Target: a volume per atom of 11.54 Å³, within 0.10 Å³, for CaF2 (fluorite). Setting varied: isotropic strain. Method: PBE in the unnamed code. Calculations are available only at -5.95, -5.15, -2.1 and 0 %.

The first run, at -2.1 %, gives 13.09 Å³.

The current value is too high, and a stretched lattice has more volume per atom. This points to -5.15 % as the next setting. It gives 11.90 Å³.

A straight line through the last two runs reaches the target at about -6.07 %. The nearest available setting, -5.95 %, gives 11.60 Å³.

The result lies close enough to 11.54 Å³, within the tolerance, and the search is complete.